The search here runs through 11 crystals of three elements, looking for a bulk modulus of 46.2 GPa within 1.0 GPa. Each candidate is calculated in turn with Stillinger-Weber, using LAMMPS 22 Jul 2025.

For every candidate, the mean nearest-neighbour distance is known from previous calculations:

| candidate | mean nearest-neighbour distance (Å) |
|---|---|
| ZnHg2S3 (P3m1) | 2.4326 |
| HgCdSe2 (P6_3mc) | 2.6234 |
| Zn7HgS8 (Pm) | 2.3502 |
| Zn3Cd4S7 (Imm2) | 2.4158 |
| HgZnTe2 (P-4m2) | 2.6894 |
| Zn3Cd2Te5 (R3m) | 2.6694 |
| Zn3TeSe2 (I-4m2) | 2.5007 |
| Zn5Te4Se (Imm2) | 2.5684 |
| Hg3SeS2 (R3) | 2.5514 |
| Cd3Te2Se (Imm2) | 2.6883 |
| HgCdSe2 (P-4m2) | 2.6244 |

Earlier results for crystals of three elements show that those with a larger mean nearest-neighbour distance mostly have a lower bulk modulus, which helps guide the choice.

The first candidate is HgCdSe2 (P-4m2), and its bulk modulus comes out as 52.6 GPa. Above the target, then. Next in line is HgZnTe2, chosen for its larger mean nearest-neighbour distance of 2.6894 Å, and it gives 47.1 GPa. This crystal fits, and the search ends here.